For TbRhSi3 (I4mm), the task is to find the biaxial strain in the (001) plane at which the strain normal to the plane equals 2.4 % to within 0.2 %. The runs below are CHGNet 0.3.0 calculations done in the chgnet package. Keep in mind that the settings are fixed in advance. Only -1.5, -0.75, +0.75 and +1.5 % can be used.

A first calculation at +0.75 % yields -1.2 %. We know that a crystal that is stretched in a plane usually gets thinner across it. With the current value too low, this points to -0.75 % as the next setting, which gives 1.4 %. A linear estimate from the last two runs puts the target near -1.33 %. The nearest setting we can use is -1.5 %. It gives 2.4 %. This meets the tolerance, and the search finishes.